### Target minimum direct gap of Sn2SeS3 (P2_1/m): scan over biaxial strain in the (001) plane

The question was at which biaxial strain in the (001) plane the minimum direct gap of Sn2SeS3 (P2_1/m) would come to 0.932 eV, with a tolerance of 0.010 eV. Calculations with PBE+D3(BJ) in GPAW were used to answer it. The available settings were -2.25, -1.5, -0.75 and 0 %, and no runs were made at other values.

We started at 0 %, which gave 0.965 eV. The first result, obtained at the end of the available range, was too high. Only one direction was left to search, and −1.5 % was tried next. It gave 0.812 eV. Since the target fell between the values at −1.5 % and 0 %, we chose −0.75 %, which lies between them, and obtained 0.926 eV. This was within the tolerance, and the search ended there.